Target: a minimum optical phonon frequency of 39 cm⁻¹ for CaMgAsI (Pmm2), within 1 cm⁻¹. Setting varied: biaxial strain in the (001) plane. Each run is calculated with PET-OMat-S+D3(BJ) in UPET. The set of permitted settings is limited to 0, +1, +2 and +3 %.

The initial run is made at 0 % and gives 24 cm⁻¹. Only settings on one side of the first run remain, since that run sat at the end of the range and fell below the target. Running +1 % gives 33 cm⁻¹. Drawing a straight line through the last two results puts the target near +1.7 %. The next run uses +2 % and gives 39 cm⁻¹. That lies within the tolerance, which ends the search.